Among 13 crystals of space group R-3m, we search for one with a Fermi velocity of 3.4 ×10⁵ m/s, within 0.2 ×10⁵ m/s, calculating each candidate in turn with PBEsol in GPAW. The structures come from an earlier relaxation with PBE.

Below, each candidate appears with its known mean atomic mass.

```
candidate	mean atomic mass (u)
Cd2AsCl	83.80
Co2SO	41.48
Mn2BrN	50.95
TaVC2	63.98
AuSbS2	95.71
Mn2NCl	39.83
ZrMoN2	53.80
AlInTe2	99.25
KTiS2	37.77
Cd2AsI	106.66
CoPdSe2	80.82
Cd2AsBr	94.91
TiMoC2	41.96
```

Among crystals of space group R-3m, a higher mean atomic mass mostly goes with a higher Fermi velocity, according to earlier results. The search uses this to pick its next candidate.

First up is Mn2BrN, yielding 2.6 ×10⁵ m/s. Since the value lies below the target, we choose TaVC2 for its higher mean atomic mass, 63.98 u. Its result is 4.9 ×10⁵ m/s. The last two results, joined by a straight line, suggest a mean atomic mass of about 55.48 u. Among those left, ZrMoN2 (53.80 u) fits best. Its result is 4.8 ×10⁵ m/s. For a crystal that meets the target of 3.4 ×10⁵ m/s, the results and the search rule call for a mean atomic mass from 50.95 u to 53.80 u. That is where the search stops, because no untried candidate falls in the range. The closest value so far, 2.6 ×10⁵ m/s, belongs to Mn2BrN.